### Screening crystals that contain phosphorus for a given longitudinal speed of sound

Using PET-OMat-S in UPET, we calculate the longitudinal speed of sound of 15 crystals that contain phosphorus one by one until a value of 4.305 km/s, within 0.100 km/s, is found.

Values of mean nearest-neighbour distance for all candidates, known from earlier calculations, are collected in the table below.

| candidate | mean nearest-neighbour distance (Å) |
|---|---|
| Al3P2N (Cmc2_1) | 2.0809 |
| AlGaPN (Pm) | 2.0599 |
| GaIn4P5 (R3m) | 2.5175 |
| In5As2P3 (R3m) | 2.5993 |
| Al2GaAsP2 (Imm2) | 2.4062 |
| In4SbP2N (P-4m2) | 2.4934 |
| Ni3P2Cl2 (C2/m) | 2.2889 |
| K2PbP3 (R-3m) | 3.1129 |
| Hf2Nb2PC2N (I4/mmm) | 2.2683 |
| Nb4BP2N (P-6m2) | 2.3390 |
| GaFe2P (P2_1) | 2.2474 |
| GaIn2Sb2P (Imm2) | 2.5998 |
| TaNb2WP4 (Amm2) | 2.5081 |
| Al4SbAs2P (Pmm2) | 2.4872 |
| In2SbP (P3m1) | 2.6649 |

Earlier results for crystals that contain phosphorus link a larger mean nearest-neighbour distance to a lower longitudinal speed of sound in most cases, and the candidates are chosen accordingly. The calculation begins with AlGaPN and yields 6.874 km/s. Being above the target, the result calls for a larger mean nearest-neighbour distance. The next candidate, GaIn4P5 at 2.5175 Å, gives 4.822 km/s. A straight line through the two most recent results meets the target at a mean nearest-neighbour distance near 2.6328 Å. The nearest remaining candidate, In2SbP with 2.6649 Å, gives 3.750 km/s. From the last two results, a linear estimate suggests a mean nearest-neighbour distance of about 2.5886 Å. Among the remaining crystals, In5As2P3 (2.5993 Å) is closest, and its value is 4.334 km/s. This crystal is therefore the one sought, found after four runs.